Of 10 crystals of space group P4_2/nmc, one is sought whose band gap is 1.3 eV, within 0.2 eV. Runs use LDA in CP2K 2026.2, one candidate after another.

Earlier calculations give the mean nearest-neighbour distance of each candidate, as listed below.

```
candidate	mean nearest-neighbour distance (Å)
SiS2	2.1377
TiSe2	2.5273
Zn3Sb2	2.5949
Zn3As2	2.4232
ZrS2	2.5206
SnO2	2.0030
Mg4OF6	2.0000
ZnI2	2.5994
ZrO2	2.0695
ZrSe2	2.6571
```

Earlier results for crystals of space group P4_2/nmc show that those with a larger mean nearest-neighbour distance mostly have a smaller band gap. This guides the choice here, though the rule is drawn from crystals of space group P4_2/nmc only.

Starting with Zn3Sb2, the result is 0.0 eV.

The result falls short. Choosing a smaller mean nearest-neighbour distance leads to Zn3As2 (2.4232 Å), which gives 0.0 eV.

Since the value is too low, SiS2 is chosen for its smaller mean nearest-neighbour distance of 2.1377 Å. Its result is 1.2 eV.

That result meets the target of 1.3 eV, and the search stops after three runs.